The question here is what share of Ge replaced by Si brings the band gap of Ge2N2O (Cmc2_1) to 4.14 eV, within 0.10 eV. Runs with r2SCAN in GPAW 26.7.0 are used to find it. Calculations exist at 0, 25, 50, 75 and 100 %. Settings in between were not run.

The first setting tried is 50 %, and the result is 4.49 eV.

The result lies above the target. To learn which way to go, a second run is made at 25 %, giving 3.86 eV.

The search ends without a match. Of the available settings, 25 % and 50 % are neighbours, and their results fall on either side of 4.14 eV. Neither lies within the tolerance. The nearer one is 25 %, at 3.86 eV. Interpolating linearly between them gives about 36 % for the target.